Using r2SCAN in the unnamed plane-wave code, we look for the share of Si replaced by Ge at which Si2N2O (Cmc2_1) reaches a maximum zone-centre vibration frequency of 1003.4 cm⁻¹, allowing a deviation of 3.0 cm⁻¹. Runs exist for 0, 25, 50, 75 and 100 % and for no other settings, so the question has to be answered on this grid.

The search begins at 100 %, where the value is 912.9 cm⁻¹. Since the first run, made at the end of the range, gave a value that was too low, every setting that could raise it lies on the same side. We take 75 % next and find 1003.7 cm⁻¹. This is within the tolerance of the target, so the search ends here. Interpolating between the calculated points gives about 75.1 % as the setting for exactly 1003.4 cm⁻¹.